To find a crystal among 11 crystals of four elements whose mean nearest-neighbour distance equals 2.1955 Å within 0.0200 Å, we calculated the mean nearest-neighbour distance candidate by candidate using vdW-DF in SIESTA 5.4.2. The table below gives the known mean atomic mass for every candidate.

```
candidate   structure  mean atomic mass (u)
NaLi2Ag2F5       Imm2                    35
ScAl2GaO6          R3                    26
ZnCdSeS          P3m1                    72
CaZrSeC          P3m1                    56
Ba2ZrTiO6      P4/mmm                    51
MgCdSeS          P3m1                    62
Na2LiAg2F5       Imm2                    36
YSc3AlN5           Cm                    32
CsK3I2Br2      I4/mmm                    83
Li2TiMoO6      P4/mmm                    25
ZrTa2CN2           Cm                    82
```

Earlier results for crystals of four elements show that those with a higher mean atomic mass mostly also have a larger mean nearest-neighbour distance, and this trend guided the choice among the candidates. The initial calculation, for NaLi2Ag2F5, gives 2.2443 Å. As the value lies above the target, the search continued with YSc3AlN5, which has a lower mean atomic mass of 32 u and gives 2.1977 Å. This candidate is accordingly the crystal in question, which brought the search to an end.